# Finding the strain along [0001] under uniaxial stress at which GdGa3O6 (R3) reaches a target transverse strain

The transverse strain of GdGa3O6 (R3) depends on the strain along [0001] under uniaxial stress. Runs with HSE06 in the unnamed code are used to find where it comes to 0.53 %, within 0.05 %. Runs can only be done at -2.4, -1.2, +1.2 and +2.4 %. Nothing in between is available.

The search begins at +1.2 %, with a result of -0.25 %. We know that a crystal that is stretched in one direction usually shrinks across it. With the value so far too low, the next setting to try is -2.4 %. It gives 0.51 %. This lies within the tolerance, and the search ends.